### The volume per atom of crystals of space group Amm2 that contain tin: locating a target value

Among 9 crystals of space group Amm2 that contain tin, one is to be found whose volume per atom equals 23.3 Å³ within a tolerance of 0.7 Å³. The candidates are calculated one after another, with PBEsol in VASP. The following table gives the known mean atomic mass of every candidate.

| candidate | mean atomic mass (u) |
|---|---|
| Si3Ge4Sn | 61.69 |
| BaCdSn2 | 121.79 |
| MgSnSeC | 58.50 |
| CaCdSn2 | 97.48 |
| NaLaSn2O6 | 49.53 |
| La2IrSn4 | 134.98 |
| Zr2SiSnO8 | 38.10 |
| SrCdSn2 | 109.36 |
| Sn6SeS5 | 79.29 |

Earlier results for crystals of space group Amm2 that contain tin show that those with a higher mean atomic mass mostly have a larger volume per atom. This is used to guide the choice of the next candidate.

A first calculation is made for SrCdSn2, giving 29.5 Å³.

As the result is too high, Sn6SeS5 is taken next, its mean atomic mass of 79.29 u being lower. The calculation gives 23.5 Å³.

This crystal meets the target within the tolerance, and no further candidates are examined after two runs.